This section determines the pressure that gives BeSe (zinc blende) a band gap of 3.498 eV, within 0.030 eV, from G0W0@PBE calculations in ABINIT. The geometries stem from an earlier relaxation at the PBEsol level. The available settings are limited to 0, 5, 10 and 20 GPa.

A first run at 0 GPa gives a value of 3.809 eV.

The result at the extreme setting exceeds the target, which leaves settings on a single side. Of these, 10 GPa is the next to run, and it returns 3.508 eV.

The result meets the target of 3.498 eV within the tolerance, so the search stops after two runs.